I looked for the share of C replaced by N at which the density of states near the Fermi level of HfC (rock salt) reaches 0.294 states/eV per atom, within 0.008 states/eV per atom, by calculating it with LDA in Quantum ESPRESSO 7.5. Only 0, 25, 50, 75 and 100 % can be used as settings.

Starting at 75 %, I obtain 0.249 states/eV per atom. The first result lies below the target. To find out which way to go, I made a second run at 50 % and obtained 0.219 states/eV per atom. The change went the wrong way. Turning to the other side, at 100 %, gives 0.296 states/eV per atom. That is close enough to the target of 0.294 states/eV per atom, and no further runs were needed.

I summarize every run from this section in the following table, in the order in which it was made.

```
share replaced (%),DOS within 0.4 eV of the Fermi level (states/eV per atom)
75,0.249
50,0.219
100,0.296
```